### Which biaxial strain in the (001) plane gives ScGa2Mo (Pmm2) the wanted volume per atom

At which biaxial strain in the (001) plane does ScGa2Mo (Pmm2) have a volume per atom of 17.10 Å³, within 0.03 Å³? The calculations below, done with SCAN in GPAW, answer this. Settings other than -1, 0, +1 and +2 % cannot be run.

The first run, at 0 %, gives 16.93 Å³. The value so far is too low. Since stretching a crystal usually gives it more volume, the next run was +2 %, which gave 17.28 Å³.

The last two runs give a linear estimate of about +1.0 %. The next run is at +1 %, the nearest setting, and gives 17.11 Å³. That is within the tolerance of the target, so the search ends here.